Sought is the crystal among 14 sheets that contain zirconium with a band gap of 0.35 eV, within 0.06 eV. The band gap is calculated one candidate at a time with PBE+D3(BJ) in VASP 6.6.1.

Earlier calculations give the following values of mean nearest-neighbour distance for the candidates.

```
candidate,form,mean nearest-neighbour distance (Å)
Zr2HfTiS8,2 layers,2.425
ZrHfTi2Se8,2 layers,2.585
Zr2Sn2Se7S,2 layers,2.651
ZrHf2TiS8,single layer,2.495
ZrTiI2N2,2 layers,2.338
ZrTiBr2,"parallel, Br over Ti",2.686
ZrHfS4,single layer,2.544
ZrCl,"parallel, Cl over Cl",2.628
ZrHfN2Cl2,single layer,2.327
ZrTiTe4,single layer,2.803
ZrTiS6,single layer,2.295
ZrTiPTe2,2 layers,2.643
ZrSnN2Cl2,single layer,2.317
ZrHf3Se8,2 layers,2.669
```

In choosing among the candidates, use is made of the observation that, for sheets that contain zirconium, a larger mean nearest-neighbour distance mostly goes with a smaller band gap.

The first candidate is ZrTiS6, with a band gap of 0.60 eV.

Since the value is too high, ZrTiI2N2 is calculated next for its larger mean nearest-neighbour distance of 2.338 Å. The result is 0.34 eV.

With two runs made in total, this crystal is identified as the one sought.